# Which biaxial strain in the (100) plane gives Al2In4SbAs5 (Cm) the wanted mean nearest-neighbour distance

Using VASP 6.6.1 with r2SCAN, runs for Al2In4SbAs5 (Cm) at different values of biaxial strain in the (100) plane are made until the mean nearest-neighbour distance comes within 0.002 Å of 2.556 Å. Only -2, -1, 0, +1 and +2 % are available as settings for the runs.

At −1 %, the first calculation returns 2.527 Å.

Result too low at this point. It is known that stretching a crystal usually moves its atoms apart. Following that, +1 % was tried and gave 2.547 Å.

Fitting a straight line to the last pair of runs points to about +1.9 %. At +2 %, the nearest setting on offer, the result is 2.555 Å.

Close enough to 2.556 Å. Done after three runs.